For Mo2C (Pbcn), the biaxial strain in the (001) plane is sought that brings the volume per atom to 12.691 Å³, within 0.020 Å³, using PBE calculations in VASP. The accessible settings are limited to 0, +1, +2 and +3 %.

Run one, at +2 %: 12.838 Å³.

So far the result is too high. Because stretching a crystal usually gives it more volume, the search moves to +1 %. The result there is 12.686 Å³.

This matches the target within the tolerance. The search ends here, after two runs.